Identifying, among crystals of space group P-1, a crystal of given volume per atom

The task is to find which of 12 crystals of space group P-1 has a volume per atom of 15.55 Å³, within 0.50 Å³. The volume per atom is calculated for one candidate at a time with PBEsol in the unnamed code.

The candidates and their known mean atomic mass are listed below.

| candidate | mean atomic mass (u) |
|---|---|
| Sr3Cu2PbO6 | 57.8 |
| Al2AgAu | 89.7 |
| Al3GaAs2P2 | 45.3 |
| ZnSn3O4 | 60.7 |
| ZrSiGeSnO8 | 36.6 |
| SiGe2SnO8 | 35.0 |
| CaCuAuSn2 | 107.6 |
| ZrHfTi2Si4 | 59.7 |
| TaW12Mo | 177.4 |
| Sr2SeSO6 | 38.2 |
| TaNbW2Si8 | 72.2 |
| Y2Sc4As3Te3 | 80.4 |

Earlier results for crystals of space group P-1 show that those with a higher mean atomic mass mostly have a larger volume per atom. This guides the choice of candidates.

Starting with Y2Sc4As3Te3, the calculated volume per atom is 23.40 Å³. Since the value exceeds the target, the search moves to a lower mean atomic mass and takes SiGe2SnO8 (35.0 u). Its result is 9.65 Å³. From the last two results, a linear estimate locates the target at a mean atomic mass of about 54.5 u. Sr3Cu2PbO6, at 57.8 u, is the closest candidate left and gives 14.34 Å³. A linear estimate from the last two results puts the target near a mean atomic mass of 63.7 u. The nearest remaining candidate is ZnSn3O4 (60.7 u), which yields 17.18 Å³. The result is too high. The next candidate therefore has a lower mean atomic mass: ZrHfTi2Si4, at 59.7 u, which gives 15.81 Å³. The target of 15.55 Å³ is met by ZrHfTi2Si4, which gives 15.81 Å³.